**Candidates for a given effective electron mass among crystals that contain aluminium**

Among 13 crystals that contain aluminium, a crystal with an effective electron mass of 0.116 mₑ, within 0.020 mₑ, is sought. Candidates are calculated one after the other with rSCAN in VASP. The following table lists the band gap of the candidates, taken from earlier calculations.

<table>
<tr><th>candidate</th><th>band gap (eV)</th></tr>
<tr><td>Al4Bi2SbAs (P-42m)</td><td>0.66</td></tr>
<tr><td>La5AlO9 (P3m1)</td><td>2.92</td></tr>
<tr><td>Al3SbAs2 (P3m1)</td><td>1.04</td></tr>
<tr><td>Al4CdO7 (C2/c)</td><td>3.78</td></tr>
<tr><td>AlGaO3 (R3m)</td><td>3.40</td></tr>
<tr><td>Al3Ga3In2N8 (Pm)</td><td>1.50</td></tr>
<tr><td>AlAsO4 (P3_221)</td><td>4.90</td></tr>
<tr><td>YAlN2 (P4/mmm)</td><td>0.93</td></tr>
<tr><td>AlGaCu2Se4 (I-4)</td><td>0.98</td></tr>
<tr><td>Al2O3 (R-3c)</td><td>7.20</td></tr>
<tr><td>TaAlGe2O6 (P4/mmm)</td><td>1.56</td></tr>
<tr><td>AlGa2N3 (Imm2)</td><td>2.98</td></tr>
<tr><td>AlGa2As3 (I-4m2)</td><td>1.32</td></tr>
</table>

For crystals that contain aluminium, it is known from earlier results that a larger band gap mostly goes with a larger effective electron mass. Candidates are chosen with this in mind.

A first calculation was made for Al3SbAs2, giving 0.331 mₑ. The last result lies above the target, which points to a crystal with a smaller band gap. Al4Bi2SbAs, at 0.66 eV, produces 0.055 mₑ. Since the result was too low, AlGaCu2Se4 was chosen next for its larger band gap of 0.98 eV. A value of 0.121 mₑ was obtained. This crystal is therefore taken to be the one sought, and the search is concluded after three runs.